Using PET-OMAD-S in UPET, we calculate the bulk modulus of 10 crystals of three elements one at a time until one lies within 7 GPa of 76 GPa. The table below lists the mean nearest-neighbour distance of each candidate from earlier calculations.

| candidate | structure | mean nearest-neighbour distance (Å) |
|---|---|---|
| In2SbAs | R3m | 2.69 |
| Ti2SiC | P2_1/m | 2.16 |
| W3MoSi8 | P2/m | 2.59 |
| Ca3PbSe4 | Pm-3m | 2.97 |
| Cu3AuGe4 | P2/m | 2.48 |
| Y3Si2Br | P-3m1 | 2.85 |
| Nb6AlPt | Pm-3 | 2.64 |
| Ti3CN2 | Immm | 2.11 |
| Y3Sc4N7 | C2/m | 2.27 |
| CaLaSn6 | P4/mmm | 3.31 |

Earlier results for crystals of three elements suggest a rule. Those with a larger mean nearest-neighbour distance mostly show a lower bulk modulus, and this steers the choice.

The search begins with In2SbAs, which gives 45 GPa. We need a higher value and therefore a smaller mean nearest-neighbour distance. The next candidate, W3MoSi8 (2.59 Å), yields 212 GPa. Drawing a straight line through the last two results gives a mean nearest-neighbour distance of about 2.67 Å for the target. Next, then, is Nb6AlPt (2.64 Å), with 163 GPa. The search ends without a match. Based on the results so far and the search rule, the wanted crystal should have a mean nearest-neighbour distance between 2.64 Å and 2.69 Å, but none of the untried candidates falls in that range. The closest result came from In2SbAs, with 45 GPa.